**Which of the films that contain aluminium has the required ionisation energy**

The aim is to find, among 11 films that contain aluminium, one with an ionisation energy of 5.8 eV to within 0.1 eV. Each candidate was calculated in turn with r2SCAN+D3(BJ) in VASP. The crystal structures had been relaxed beforehand with r2SCAN.

The band gap of each candidate is already known from earlier calculations:

| candidate | crystal structure | film | band gap (eV) |
|---|---|---|---|
| Al2GaSb2As(100) | Imm2 | 8.6 Å | 1.17 |
| NaAlSi(100) | P4/nmm | 12.3 Å | 0.17 |
| AlInP2(100) | P-4m2 | 18.0 Å | 1.38 |
| AlIn2P3(010) | Cc | 3.5 Å | 2.56 |
| Al4SbAs2P(11-20) | P3m1 | 10.2 Å | 1.40 |
| Al2SbP(11-20) | P3m1 | 18.4 Å | 1.00 |
| AlGa2As3(11-20) | P3m1 | 10.0 Å | 1.09 |
| AlInSbP(11-20) | R3m | 6.4 Å | 0.67 |
| AlN(110) | zinc blende | 12.4 Å | 3.25 |
| Al2InSb3(100) | Imm2 | 8.9 Å | 1.07 |
| AlGaSbAs(11-20) | R3m | 4.2 Å | 1.81 |

Among earlier results for films that contain aluminium, those with a larger band gap mostly have a higher ionisation energy, which guides the choice here.

Starting with NaAlSi(100), we obtain 3.4 eV. Too low. A larger band gap should help, so AlN(110) (3.25 eV) comes next, giving 5.8 eV. So this is the one, and the search is complete after two runs.